Of 12 crystals of space group C222, one is sought whose mean nearest-neighbour distance comes to 2.52 Å, within 0.01 Å. Each candidate is calculated in turn with PBEsol in VASP 6.6.1. For each candidate, the mean atomic mass is already available:

| candidate | mean atomic mass (u) |
|---|---|
| Al8NiRhIr2 | 63.5 |
| Al8Cu3Ru | 42.3 |
| TiAl8Ag3 | 48.9 |
| Si11Ge | 31.8 |
| Al8CoCu3 | 38.8 |
| ScHfV2Al4Sb4 | 76.7 |
| Al4Cu2W3 | 87.4 |
| ZrTiGe2O8 | 34.4 |
| ZrTi2NbSi6Ge2 | 49.5 |
| CuSn8Sb | 113.5 |
| Sr2AuPd3Ge4 | 98.2 |
| NiCu2Ir2Ru3 | 109.2 |

The search is guided by a trend seen in earlier results for crystals of space group C222: where the mean atomic mass is higher, the mean nearest-neighbour distance is mostly larger as well.

Starting with Al4Cu2W3, the result is 2.59 Å.

The value is too high. With a lower mean atomic mass of 76.7 u, ScHfV2Al4Sb4 is next and gives 2.76 Å.

For ScHfV2Al4Sb4, the result moved the wrong way. The mean atomic mass is therefore not the only guide. Since the value lies above the target, Al8Cu3Ru is chosen next for its lower mean atomic mass of 42.3 u. It yields 2.52 Å.

The result lies within the tolerance, so this crystal is the one sought. The search took three runs.